### Finding the pressure that gives Cu (fcc) a set change in volume per atom

The question is which pressure brings the change in volume per atom of Cu (fcc) to -5.1 %, within 0.2 %. Each run uses PBEsol in GPAW. Available settings for runs: 2.5, 5, 7.5 and 10 GPa, and none in between.

Starting at 5 GPa gives -2.8 %.

Too high so far. With a single run the direction is unknown, so 10 GPa is tried next: -5.2 %.

That is close enough to -5.1 %, within tolerance, so no further run is made.